This search looks for the strain along [110] under uniaxial stress that gives InTe (rock salt) an extinction coefficient at 589 nm of 1.526, within 0.006. All runs use r2SCAN in VASP. The available settings are -2, -1, 0, +1 and +2 %, and no others can be run.

The first result, at 0 %, is 1.539. The value is too high, but one run does not show the direction. We try −1 % next and get 1.508. This search finishes without a setting inside the tolerance. The closest result is 1.539, from 0 %. The target of 1.526 falls between the results of the neighbouring settings −1 % and 0 %, and a straight-line estimate places it near −0.4 %.